Which of 12 crystals of two elements has a c-axis Drude plasma energy of 6.1 eV, within 0.1 eV? The c-axis Drude plasma energy is calculated for one candidate at a time, with r2SCAN in the unnamed plane-wave code. Table of Fermi velocities, one per candidate, from earlier calculations:

| candidate | mean Fermi velocity (×10⁵ m/s) |
|---|---|
| AuPd (R-3m) | 5.2 |
| AgPd (R-3m) | 6.8 |
| TaRh (P4/nmm) | 3.5 |
| Au2Pd (I4/mmm) | 9.8 |
| Ti2Mo (I4/mmm) | 2.8 |
| V2Mo (I4/mmm) | 4.0 |
| TaPt (P4/nmm) | 5.6 |
| TiN (P6_3/mmc) | 4.9 |
| TiN (NiAs type) | 4.5 |
| TaNi (P4/nmm) | 4.6 |
| Nb2Mo (I4/mmm) | 5.4 |
| TaIr (P4/mmm) | 6.6 |

Earlier results for crystals of two elements show a trend. Those with a higher Fermi velocity mostly have a higher c-axis Drude plasma energy. This guides the choice of the next candidate.

The first candidate is TaRh. Its c-axis Drude plasma energy comes out as 3.7 eV.

The value is too low, so the search moves to a higher Fermi velocity. AgPd has 6.8 ×10⁵ m/s, and its result is 6.1 eV.

The target was 6.1 eV. This crystal meets it. No further candidates are needed.